Suppose we want the volume per atom of W (bcc) to be 15.78 Å³, within 0.03 Å³. At which biaxial strain in the (111) plane does this happen? We find out through calculations with MACE-MPA-0, run in MACE. Only -2, -1, 0, +1 and +2 % are available as settings for the runs, and any answer must be chosen from among them.

We begin with a first run at 0 %, which gives 16.00 Å³. Since the result so far is too high and since stretching a crystal usually gives it more volume, the sensible next step is -1 %. Running it gives 15.84 Å³. The last step went in the right direction but not far enough, so we continue further to -2 %. This gives 15.70 Å³. Here the search ends without a match. The settings -2 % and -1 % sit next to each other, and the target 15.78 Å³ falls between their results, but both miss it by more than the tolerance allows. The nearest is -1 %, which gives 15.84 Å³, and drawing a straight line between the two results suggests the target would be met at about -1.4 %.